**Pressure as a handle on the density of Zn4SiGeSn2O12 (R3)**

The task is to find the pressure that brings the density of Zn4SiGeSn2O12 (R3) to 6.57 g/cm³, within 0.02 g/cm³, using PBE in the unnamed code. Our options for the calculation are 0, 2.5, 5 and 10 GPa. Any answer has to be one of these.

Starting with 0 GPa, the result is 6.27 g/cm³.

We are too low at this point. The physics helps here: pressure raises the density. So we move to 5 GPa, and that gives 6.43 g/cm³.

A linear estimate from the last two runs points to about 9.4 GPa. Taking the nearest available setting, 10 GPa, we get 6.58 g/cm³.

So we are within the tolerance of the target and can stop here.